### Finding the biaxial strain in the (0001) plane at which MnSnO3 (R-3) reaches a given in-plane stress

To find the biaxial strain in the (0001) plane that gives MnSnO3 (R-3) an in-plane stress of 4.09 GPa within 0.90 GPa, I ran rigid-ion Morse calculations in LAMMPS. We can only run the calculations at -3, -1.5, +1.5 and +3 %.

The first setting is -3 %. The result is -9.86 GPa. The value so far is too low. Since more stretching needs more tensile stress, the next run was +1.5 %, which gave 4.46 GPa. That is within the tolerance of the target, so the search ends here. Between the runs, interpolation gives 4.09 GPa at about +1.38 %.